# Locating a chosen maximum zone-centre phonon frequency without LO shift among crystals that contain phosphorus

Which of 10 crystals that contain phosphorus reaches a maximum zone-centre phonon frequency without LO shift of 1777.1 cm⁻¹, within 20.0 cm⁻¹? We answer by computing candidates in turn with PET-OMat-S+D3(BJ) in UPET.

For each candidate, the mean nearest-neighbour distance is known from previous calculations. These values are shown below.

\begin{tabular}{lr}
\hline
candidate & mean nearest-neighbour distance (Å) \\
\hline
Ga3In2AsP4 (Imm2) & 2.434 \\
Ga4Sb2AsP (I-42m) & 2.472 \\
Al2InBP4 (Pm) & 2.194 \\
Ti2GaNi2P (R3m) & 2.357 \\
Cs2BiPO4 (C2) & 2.142 \\
Al4Sb3P (P-43m) & 2.509 \\
Al4AsP3 (R3m) & 2.370 \\
B6PN5 (P-6m2) & 1.532 \\
Mg2PI (R3m) & 2.533 \\
In5AsP4 (I-4) & 2.561 \\
\hline
\end{tabular}

The choice of candidates follows a trend in earlier results for crystals that contain phosphorus. There, a larger mean nearest-neighbour distance mostly comes with a lower maximum zone-centre phonon frequency without LO shift. The first candidate is Al4AsP3. Its maximum zone-centre phonon frequency without LO shift comes out as 464.0 cm⁻¹. The result is too low. We therefore pick a crystal with a smaller mean nearest-neighbour distance: Cs2BiPO4, at 2.142 Å. It gives 771.0 cm⁻¹. The value lies below the target, so we move to a smaller mean nearest-neighbour distance. B6PN5 has 1.532 Å and gives 1763.8 cm⁻¹. It matches 1777.1 cm⁻¹ within the tolerance. The search ends after three runs.